The target is a band gap of 1.0 eV, with a tolerance of 0.1 eV. There are 11 crystals of space group Cmmm to choose from. Each band gap comes from an r2SCAN calculation in VASP.

Below is the mean atomic mass of each candidate, known before the search.

```
candidate  mean atomic mass (u)
HfW2N                    140.04
ZrTi2SiO8                 28.59
Ta5B6                     88.15
TaAlO4                    45.32
ZrSiO4                    30.55
Sc5InN6                   35.30
Mg3ZnSe4                  56.77
Sr4TiRuO8                 44.81
Hf3TiN4                   79.92
NbAl6W                    54.83
ScInN2                    46.95
```

For crystals of space group Cmmm, earlier data link mean atomic mass and band gap in opposite directions. A higher mean atomic mass mostly comes with a smaller band gap. The search follows this link. The first candidate is TaAlO4. Its band gap comes out as 2.3 eV. The last result is too high. A higher mean atomic mass should help, so Ta5B6 (88.15 u) is calculated. It gives 0.0 eV. By a straight line through the last two results, the target lies near a mean atomic mass of 69.53 u. The next candidate is Hf3TiN4, with 79.92 u. It gives 0.0 eV. This is too low. So a crystal with a lower mean atomic mass is next: ScInN2, with 46.95 u. It gives 1.5 eV. The linear estimate for the mean atomic mass is about 57.94 u. Of the remaining crystals, Mg3ZnSe4 is closest, at 56.77 u. The value is 0.9 eV. This crystal reaches 1.0 eV within the tolerance. The search stops here.